We calculate the band gap of 13 crystals that contain lanthanum one after another, with PBE+D3(BJ) in SIESTA, until one lands within 0.200 eV of 3.761 eV.

The mean atomic mass of each candidate, known beforehand, appears below.

```
candidate   structure  mean atomic mass (u)
SrLa4HgSe8        I-4                   105
LaAlO3           R-3c                    43
LaBiI2O2         P4mm                   106
CaLa4HgSe8        I-4                   102
LaN         rock salt                    76
LaAsO4       I4_1/amd                    46
RbLaCl4          R-3m                    61
La4MgHgSe8        I-4                   101
Ba2LaSbO6        C2/m                    63
La2O3           P-3m1                    65
LiLaF4          P-6m2                    37
Li3LaBi2        P-3m1                    96
La2SO2          P-3m1                    68
```

For crystals that contain lanthanum, earlier results link a higher mean atomic mass to a smaller band gap in most cases. The search uses this to pick candidates.

The first calculation treats Li3LaBi2 and yields 0.000 eV.

The value is too low. Next comes LaAlO3, with a lower mean atomic mass of 43 u, and it gives 3.828 eV.

This is the crystal sought. The search takes two runs in all.